The target is a volume per atom of 9.817 Å³ for WMoN2 (P3m1), with a tolerance of 0.007 Å³. The setting to be varied is the pressure. All runs use PBEsol in Quantum ESPRESSO. Calculations are available only at the following settings: 0, 2, 4 and 6 GPa.

The first setting is 0 GPa. It gives 9.911 Å³. So far the result is too high. It is known that pressure lowers the volume per atom. The search therefore moves to 4 GPa. The value there is 9.812 Å³.

This lies within the tolerance of the target, so the search ends. An interpolation between the runs places the exact value of 9.817 Å³ at about 3.80 GPa.